The biaxial strain in its plane required for the minimum direct gap of MoS2 (single layer) to reach 1.717 eV, within a tolerance of 0.020 eV, is located by a series of PBEsol runs in Quantum ESPRESSO. Calculations were restricted to -1.6, -0.8, 0, +0.8 and +1.6 %.

At 0 %, a value of 1.815 eV is obtained. Since the value is too high and its dependence on the setting is not yet known, a run at −1.6 % is added, giving 2.019 eV. A straight line through the last two runs reaches the target at about +0.77 %. The nearest available setting, +0.8 %, gives 1.720 eV. The result falls within the tolerance, and the search was terminated at this point.

The calculations described above are collected below, ordered as they were performed.

```
strain (%)  minimum direct gap (eV)
0                             1.815
−1.6                          2.019
0.8                           1.720
```